Exercise: which of 14 crystals of space group R-3 has a shear modulus of 100.38 GPa, within 3.00 GPa? The shear modulus is calculated one candidate at a time with MACE-MPA-0+D3(BJ) in MACE 0.3.16.

Values of volume per atom for the candidates, known from earlier calculations, are given in the table.

\begin{tabular}{lr}
\hline
candidate & volume per atom (Å³) \\
\hline
Li2ReCl6 & 22.08 \\
AlGaBi2O6 & 11.49 \\
LaTaPb2O6 & 15.62 \\
YAl3O6 & 11.06 \\
YAlO3 & 11.34 \\
LaTaSn2O6 & 15.52 \\
Ba6Na2BiAsO12 & 16.71 \\
Al3InO6 & 10.52 \\
Li2NbBiO6 & 11.61 \\
Li2TaNbO6 & 10.78 \\
CaPbO3 & 14.50 \\
ScAlO3 & 10.09 \\
Li2NbSbO6 & 10.72 \\
NaLiN2O6 & 11.20 \\
\hline
\end{tabular}

The choice is guided by a trend seen in earlier results for crystals of space group R-3: a larger volume per atom mostly comes with a lower shear modulus. The first run concerns YAlO3 and gives 71.79 GPa. The result is below target, so a smaller volume per atom is called for. ScAlO3 has 10.09 Å³ and comes out at 99.36 GPa. The search therefore ends with this crystal.